The task is to find the biaxial strain in the (100) plane that brings the volume per atom of HfO2 (C2/m) to 14.53 Å³, within 0.02 Å³. Each run is a calculation with PET-OMAD-S in UPET 0.3.1. Only the settings -1.6, -0.8, 0, +0.8 and +1.6 % are available for the calculations.

At 0 %, the calculation gives 14.29 Å³. Physics helps here: stretching a crystal usually gives it more volume. The current value is too low. So we move to +1.6 %. Its result is 14.52 Å³. This lies within the tolerance, so we are done.